Crystals that contain germanium screened by minimum direct gap

We look for a minimum direct gap of 1.632 eV, within 0.100 eV, among 10 crystals that contain germanium. The minimum direct gap is calculated with PBEsol in VASP, one candidate at a time. The crystal structures were relaxed beforehand with a different method, LDA.

Each candidate comes with a known mean atomic mass, listed here:

| candidate | mean atomic mass (u) |
|---|---|
| SiGeO4 (Pmn2_1) | 27 |
| Cd2GeSnO6 (R3) | 51 |
| Si2Ge3Sn (Imm2) | 65 |
| Si2GeN4 (P2_1/m) | 26 |
| SiGe3 (R3m) | 61 |
| Si3GeO8 (C2) | 24 |
| SiGe2SnO8 (C2/m) | 35 |
| Si3Ge (P3m1) | 39 |
| Mg2GeSnO6 (R3) | 34 |
| SiGe (Cm) | 50 |

Earlier results for crystals that contain germanium show that those with a higher mean atomic mass mostly have a smaller minimum direct gap. We use this to guide the choice.

1. The first candidate is Si3GeO8. Its minimum direct gap comes out as 4.938 eV.
2. The result is too high. We move to a higher mean atomic mass and take Cd2GeSnO6 (51 u). It gives 1.623 eV.

That is close enough to 1.632 eV. This crystal is the one we wanted.